We search among 10 crystals of space group Fmmm for one with a mean nearest-neighbour distance of 2.013 Å. A difference of 0.030 Å is allowed. Each candidate is calculated in turn with r2SCAN in VASP.

The mean atomic mass is already known for every candidate. The table lists it.

```
candidate      mean atomic mass (u)
In2TeS                         97.3
Ti3TaMn4                       68.0
W2Mo3                         131.1
Ga2TeS                         74.8
ZrSi4GeSn2O16                  32.1
Al2TeS                         53.4
Ta2Ag                         156.6
Al2Cl3F3                       27.2
Ti2W3                         129.5
W3Mo2Si10                      68.3
```

Earlier results for crystals of space group Fmmm show a pattern. Those with a higher mean atomic mass mostly have a larger mean nearest-neighbour distance. We use this to choose the next candidate. The search begins with Al2TeS, which gives 2.566 Å. The value is above the target. Next comes Al2Cl3F3, whose mean atomic mass is lower at 27.2 u. The result is 2.000 Å. So this is the crystal we were looking for.